Calculations with GFN1-xTB in tblite were used to establish at which biaxial strain in the (0001) plane the minimum direct gap of B2PN (P3m1) comes to 1.45 eV, with a tolerance of 0.03 eV. Of all conceivable settings, runs are possible only at -1.5, -0.75, 0, +0.75 and +1.5 %.

The first run, at 0 %, gave 1.18 eV. Being below the target, this value calls for a second run to show which way to go. At +1.5 %, 0.92 eV was obtained. A straight line through the last two runs reaches the target at about -1.56 %. The nearest available setting, -1.5 %, gave 1.44 eV. This lies within the tolerance, and the search was completed.